Using MACE-MPA-0 in MACE, the maximum zone-centre phonon frequency without LO shift is calculated candidate by candidate until one of the 13 crystals of space group P3m1 comes within 20.0 cm⁻¹ of 213.7 cm⁻¹.

For each candidate, the mean nearest-neighbour distance is already known from earlier calculations:

| candidate | mean nearest-neighbour distance (Å) |
|---|---|
| AgAuPd2Sb2 | 2.836 |
| ZnHg3Se2S2 | 2.560 |
| HfSi4Ge2C3 | 2.097 |
| TiCo6Si3Ge3 | 2.392 |
| ZnCd2S3 | 2.462 |
| GaInAs2 | 2.552 |
| Al5Ga5P2C6 | 2.054 |
| NbMo7N8 | 2.174 |
| AgSbSO | 2.312 |
| SrSnCO | 2.204 |
| GaBPN | 1.801 |
| Cr3Mo3CN5 | 2.082 |
| CaZn5O6 | 2.026 |

Among crystals of space group P3m1, a larger mean nearest-neighbour distance has mostly gone with a lower maximum zone-centre phonon frequency without LO shift in earlier results, and the search uses this as a guide.

1. A first calculation for TiCo6Si3Ge3 yields a maximum zone-centre phonon frequency without LO shift of 414.7 cm⁻¹.
2. Too high. The search turns to ZnHg3Se2S2, whose mean nearest-neighbour distance of 2.560 Å is larger, and finds 260.4 cm⁻¹.
3. That is too high, so a crystal with a larger mean nearest-neighbour distance comes next: AgAuPd2Sb2, with 2.836 Å. It gives 121.9 cm⁻¹.

Outcome of the search: no match. From the guiding rule and the results so far, the mean nearest-neighbour distance sought is between 2.560 Å and 2.836 Å. Among the candidates that remain untried, none has a value in this range. Of all the computed crystals, ZnHg3Se2S2 came closest, at 260.4 cm⁻¹.